Task for BaSnF6 (R-3): tune the biaxial strain in the (0001) plane until the density hits 5.316 g/cm³, within 0.010 g/cm³. All runs use PET-OMAD-S in UPET. We can run the calculations only at -0.75, 0, +0.75 and +1.5 %.

At 0 % the calculation returns 5.248 g/cm³.
We know that stretching a crystal usually lowers its density. With the value too low, the next setting is −0.75 %, and it returns 5.318 g/cm³.
That is within the tolerance. The search takes two runs in total.
Interpolation between the runs gives about −0.729 % for exactly 5.316 g/cm³.